### Setting the film height of CdI2 (single layer) by adjusting the biaxial strain in its plane

Problem: find the biaxial strain in its plane for which the film height of CdI2 (single layer) is 3.38 Å, within 0.01 Å. Method: calculations with LDA, carried out in CP2K. Calculations can only be carried out at the following settings: -2, -1, 0, +1 and +2 %.

The first run, at 0 %, gives 3.42 Å.
The value lies above the target, but from one run we cannot tell which way to move. A run at -2 % gives 3.50 Å.
The linear estimate from the last two runs is about +1.0 %. The closest setting we can use is +1 %, and there the result is 3.38 Å.
Since this value lies within the tolerance, no further run is needed.